The aim is to find the strain along [001] under uniaxial stress at which the volume per atom of PbGeO3 (cubic perovskite) equals 11.523 Å³ to within 0.007 Å³. Calculations were performed with SevenNet-0+D3(BJ) in SevenNet. The computed settings are restricted to -2, -1, 0, +1 and +2 %.

The search starts at −2 %, with a result of 11.504 Å³. Because stretching a crystal usually gives it more volume and the present value is too low, setting 0 % was taken next. It gave 11.577 Å³. The runs at −2 % and 0 % lie on either side of the target. The intermediate setting −1 % gives 11.540 Å³. The search ends without a setting within the tolerance. The target of 11.523 Å³ falls between the results at −2 % and −1 %, which are neighbours. Of these, −1 % comes closest with 11.540 Å³. A linear estimate puts the target at about −1.5 %.